# Matching a required formation energy within crystals of space group R3m that contain carbon

We search 12 crystals of space group R3m that contain carbon for a formation energy of -0.3412 eV/atom within 0.0600 eV/atom, running PBE in the unnamed plane-wave code on one candidate after another. We already know the volume per atom of each candidate from earlier calculations, listed here.

```
candidate   volume per atom (Å³)
SnGeSiC                    19.03
Si7SnC8                    11.18
K4ZnSeC                    32.08
GePb2C                     26.16
HfNbW2C3                   12.34
TaAlWC                     14.25
SiGeSn3C3                  17.48
TiSi8SnC10                 11.32
HfVCN                      10.54
Al2TeC                     19.59
Nb4MoCN4                   10.80
HfSi6C7                    11.25
```

For crystals of space group R3m that contain carbon, earlier results link a larger volume per atom to a higher formation energy in most cases, and the search follows this trend.

1. First, Al2TeC yields 0.0256 eV/atom.
2. Above target. Next comes TaAlWC, with a smaller volume per atom (14.25 Å³), and the result is -0.1972 eV/atom.
3. A linear estimate places the target at about 10.80 Å³ in volume per atom, so we run Nb4MoCN4, whose volume per atom of 10.80 Å³ is nearest. The result is -0.7189 eV/atom.
4. From the last two results, a linear estimate gives a volume per atom of about 13.30 Å³. The closest candidate left is HfNbW2C3 (12.34 Å³), which gives -0.3690 eV/atom.

The result lies within the tolerance, so this is the crystal we look for, found after four runs.